**Strain along [001] under uniaxial stress and the Fermi velocity of ZnNi (CsCl type)**

Calculations with PBE in VASP show at which strain along [001] under uniaxial stress the Fermi velocity of ZnNi (CsCl type) comes to 4.76 ×10⁵ m/s, within 0.01 ×10⁵ m/s. Only the settings -3.6, -2.4, -1.2 and 0 % are available for runs.

The search begins at 0 %, with a result of 4.72 ×10⁵ m/s. The search started from an extreme setting. That run gave a value that was too low. All remaining settings therefore lie on one side. The next choice was -1.2 %, which gave 4.78 ×10⁵ m/s. Two neighbouring settings, -1.2 % and 0 %, bracket the target of 4.76 ×10⁵ m/s. Their results both fall outside the tolerance. No other settings lie between them. The best is -1.2 %, with 4.78 ×10⁵ m/s. Interpolating in a straight line gives about -0.8 %.